# Finding the shear strain between [001] and [110] at which ZnTe (zinc blende) reaches a target band gap

The goal is a band gap of 2.02 eV for ZnTe (zinc blende), within 0.01 eV, by adjusting the shear strain between [001] and [110]. The runs below were done with HSEsol in VASP. The atomic positions and cell shapes were taken from a prior r2SCAN relaxation. Runs can be set up at 0, +2.25, +4.5 and +6.75 %, but not at any setting other than these.

The first calculation is at +4.5 % and yields 1.93 eV. That is too low, and from one run alone it is not clear which way to go, so a second run is made at +6.75 %. It gives 1.83 eV. A linear estimate based on the last two runs suggests +2.5 %. The closest setting is +2.25 %, and the calculation there gives 2.02 eV. That counts as a match for the target, and the search is finished after three runs.